At which biaxial strain in the (001) plane does the in-plane stress of AlGaO3 (Cm) come to -5.93 GPa, within 0.60 GPa? This is determined with PET-MAD-S 1.6 in UPET 0.3.1. Runs exist for -1.6, -0.8, +0.8 and +1.6 % and for no other setting.

The first run, at +1.6 %, gives 6.00 GPa. Because more stretching needs more tensile stress, a value that is too high calls for +0.8 %. This gives 3.09 GPa.

A straight line through the last two runs reaches the target at about -1.68 %. The nearest available setting, -1.6 %, gives -6.23 GPa. This meets the target within tolerance, which ends the search.